**Which of the point defects in crystals that contain nitrogen has the wanted defect formation energy?**

Which of 12 point defects in crystals that contain nitrogen has a defect formation energy of 2.46 eV, within 0.20 eV? To answer this, we calculate the defect formation energy with r2SCAN in the unnamed code, one candidate at a time. The following table shows the outward shift of the neighbours of the candidates, as found in earlier calculations.

| candidate | crystal structure | defect | mean outward shift of neighbours (Å) |
|---|---|---|---|
| Al2GaInN4 | P-42m | In-on-Al antisite, cell of 32 atoms | 0.2 |
| ScInN2 | P4/mmm | N vacancy (next to 4 In and 2 Sc), cell of 31 atoms | 0.0 |
| W3Mo2N5 | Cm | Mo vacancy (site 1 of 2), cell of 29 atoms | 0.0 |
| ZrHfN | Pmn2_1 | Hf vacancy, cell of 23 atoms | 0.1 |
| Sc2InN3 | P-3m1 | In-on-Sc antisite (site 3 of 3), cell of 48 atoms | 0.0 |
| YAlGa4N6 | Cm | Ga vacancy (site 2 of 2), cell of 35 atoms | 0.1 |
| Y8C3N | R-3m | Y vacancy (next to 2 C and 1 N), cell of 23 atoms | 0.2 |
| Ga6As3P2N | Cm | P-on-As antisite (site 1 of 3), cell of 36 atoms | -0.1 |
| WN | P6_3/mmc | W vacancy (site 1 of 2), cell of 31 atoms | 0.0 |
| InN | rock salt | In vacancy, cell of 31 atoms | 0.2 |
| YSc2In2N5 | C2/m | In-on-Sc antisite, cell of 30 atoms | 0.0 |
| HfTi2NbN4 | C2/m | Ti-on-Nb antisite, cell of 32 atoms | -0.1 |

In earlier results for point defects in crystals that contain nitrogen, the outward shift of the neighbours and the defect formation energy have mostly risen together, so that a larger outward shift of the neighbours usually means a higher defect formation energy. We follow this pattern when choosing the next candidate.

First we calculate the Y vacancy in Y8C3N and obtain 3.26 eV. This is too high, so a crystal with a smaller outward shift of the neighbours comes next: the Hf vacancy in ZrHfN, with 0.1 Å. It gives 4.00 eV. The Hf vacancy in ZrHfN does not behave as the rule of thumb predicts, since its result moved away from the target. So other factors besides the outward shift of the neighbours play a part, and the search continues. Since the value is too high, the next candidate should have a smaller outward shift of the neighbours. That is the N vacancy in ScInN2, at 0.0 Å, and it yields 2.40 eV. That is close enough to 2.46 eV, and the search ends with this crystal.